Here the candidates are 13 crystals that contain aluminium, and the target is a density of 3.939 g/cm³ within 0.200 g/cm³. We compute it with r2SCAN+D3(BJ)+SOC in the unnamed plane-wave code for one crystal at a time. As a guide we use the mean atomic mass, known for all candidates and listed below.

```
candidate    structure  mean atomic mass (u)
AlInP2          Pmn2_1                    51
Al7Cu             Cmmm                    32
AlBPN            P-6m2                    21
InAlSb2         Pmn2_1                    96
Al2WMo5          P-4m2                    90
AlBAsN           P-6m2                    32
AlInCu2SeS3         P1                    56
Al7Ag             Cmmm                    37
Al2RuMo5         P-4m2                    79
Al7Ru             Cmmm                    36
AlBSbN           P-6m2                    43
AlTlCu2SeS3         P1                    67
Al4TeSeS2         P3m1                    47
```

Among crystals that contain aluminium, a higher mean atomic mass has so far mostly gone with a higher density. This guides the choice of the next candidate.

We start with Al2WMo5 and obtain 9.949 g/cm³. That is too high, so the next candidate has a lower mean atomic mass: AlBPN, with 21 u. It gives 2.329 g/cm³. A linear estimate from the last two points suggests a mean atomic mass near 36 u. The closest remaining candidate is Al7Ru, at 36 u, which gives 4.080 g/cm³. That makes it the crystal we set out to find.